### Search over biaxial strain in the (001) plane for a target in-plane stress of VW2 (Fmmm)

I wanted to find the biaxial strain in the (001) plane at which VW2 (Fmmm) had an in-plane stress of 3.729 GPa, to within 0.800 GPa, and ran PBEsol calculations in VASP 6.6.1 to find it. I was limited to runs at -1.6, -0.8, +0.8 and +1.6 %, so no intermediate settings were tried.

Starting at -0.8 %, I got -3.978 GPa.

With the result too low, I used the fact that more stretching needs more tensile stress to pick the side of the next step. +0.8 % gave 3.697 GPa.

That was within the tolerance of the target, so the search stopped there.